The aim is to find, among 13 crystals that contain aluminium, one whose band gap comes to 1.26 eV, within 0.20 eV. I ran LDA in the unnamed plane-wave code for one candidate at a time. The mean atomic mass of each candidate was already known. I list it below.

| candidate | structure | mean atomic mass (u) |
|---|---|---|
| AlP | Imm2 | 29 |
| AlCu3 | Fm-3m | 54 |
| Al2O3 | Cmcm | 20 |
| Al2O3 | Pnnm | 20 |
| Al3Cu | P4/mmm | 36 |
| Ti4AlC3 | P6_3/mmc | 32 |
| Al2Ru | I4/mmm | 52 |
| GaAlN2 | Cm | 31 |
| MgAl2C2 | P-3m1 | 20 |
| ScAl3N4 | P1 | 23 |
| AlPO4 | I-4 | 20 |
| Ti3Al | P6_3/mmc | 43 |
| TiAl3 | Pmm2 | 32 |

I chose candidates using a trend from earlier results for crystals that contain aluminium. Within this group, a higher mean atomic mass is mostly accompanied by a smaller band gap.

I started with AlCu3, whose band gap came out as 0.00 eV.

The result was below the target, so the next run was Ti3Al, with its lower mean atomic mass of 43 u. It gave 0.00 eV.

That is too low, so I moved to a crystal with a lower mean atomic mass: Al3Cu, at 36 u. It gave 0.00 eV.

Since the result was too low, the next candidate needed a lower mean atomic mass. I chose AlP, with 29 u, and got 1.39 eV.

That matches the target of 1.26 eV within the tolerance, which makes this crystal the one sought. The search took four runs.